## Target band gap search across crystals of four elements

We search 9 crystals of four elements for one with a band gap of 0.40 eV, give or take 0.09 eV, running r2SCAN in VASP for one candidate at a time.

Earlier calculations supply the mean nearest-neighbour distance of the candidates. They appear in the following table.

\begin{tabular}{lrr}
\hline
candidate & structure & mean nearest-neighbour distance (Å) \\
\hline
MgSn2Se2S & P-3m1 & 2.8425 \\
Ba3Al3SiGe2 & R32 & 2.8604 \\
AlAgSeS & I2\_12\_12\_1 & 2.3700 \\
Th3Co3SnPb2 & Amm2 & 2.8054 \\
Ca6Ge2SO & Fm-3m & 2.6115 \\
ZrHfTi2O8 & Pmmm & 2.0035 \\
Ga2InAgS4 & I4/m & 2.4301 \\
Zr2Ag2Si3Ge & P-4m2 & 2.7098 \\
Zr2HfSiO8 & Amm2 & 1.9106 \\
\hline
\end{tabular}

Within crystals of four elements, earlier results show that a larger mean nearest-neighbour distance mostly means a smaller band gap. The search relies on this rule for these crystals only.

We begin the search at Zr2HfSiO8, which yields 4.12 eV. That is too high, so we move to a crystal with a larger mean nearest-neighbour distance: Th3Co3SnPb2, at 2.8054 Å. It gives 0.00 eV. The linear estimate from the last two results points to a mean nearest-neighbour distance near 2.7185 Å. The closest remaining candidate is Zr2Ag2Si3Ge, at 2.7098 Å. Result: 0.00 eV. Too low. We pick Ca6Ge2SO with a smaller mean nearest-neighbour distance of 2.6115 Å and obtain 0.37 eV. That matches 0.40 eV, and the search ends with this crystal after four runs.